# Search for the pressure that gives N (Pa-3) a target minimum direct gap

At which pressure does the minimum direct gap of N (Pa-3) come to 7.129 eV, within 0.050 eV? Calculations with TM, run in VASP, are used to answer this. A separate HSE06+D3 relaxation preceded these calculations. Runs are restricted to the settings 0, 2, 4 and 8 GPa.

First, 0 GPa is tried, giving 7.561 eV. The result from the first run, made at one end of the settings, is too high. The search is thus confined to one side, and 2 GPa follows. The value obtained is 7.131 eV. The target of 7.129 eV is met within the tolerance. The search is complete after two runs.